### Screening crystals of space group P-43m for a target minimum optical phonon frequency

The task is to find, among 14 crystals of space group P-43m, a crystal whose minimum optical phonon frequency is 248.99 cm⁻¹ to within 8.00 cm⁻¹. Each candidate is calculated separately using UPET 0.3.1 with PET-OMat-S. Before choosing, I collected the bulk modulus of each candidate from earlier calculations, as shown in the following table.

| candidate | bulk modulus (GPa) |
|---|---|
| Mg3Ag2Se4 | 47.2 |
| Sc3GaN4 | 143.8 |
| GaAl3N4 | 186.0 |
| Mg3Ag2Te4 | 37.9 |
| Ta3SiC4 | 198.6 |
| MgMn3Te4 | 38.4 |
| Mg3Ag2S4 | 50.3 |
| InB3N4 | 254.0 |
| Zn3Cd3P4 | 55.7 |
| Al3InN4 | 172.5 |
| Si3Bi4 | 35.6 |
| Ca4GeBr4 | 25.8 |
| Cd4TeSe3 | 41.2 |
| Na3CaYSe4 | 33.7 |

Among crystals of space group P-43m, earlier results show that a higher bulk modulus mostly goes with a higher minimum optical phonon frequency. I let this guide which candidate to try. I started with MgMn3Te4. Its minimum optical phonon frequency comes out as 47.37 cm⁻¹. The value is below the target. I therefore chose InB3N4, with its higher bulk modulus of 254.0 GPa, and got 245.65 cm⁻¹. With this result, I have found the crystal I was looking for, after two runs.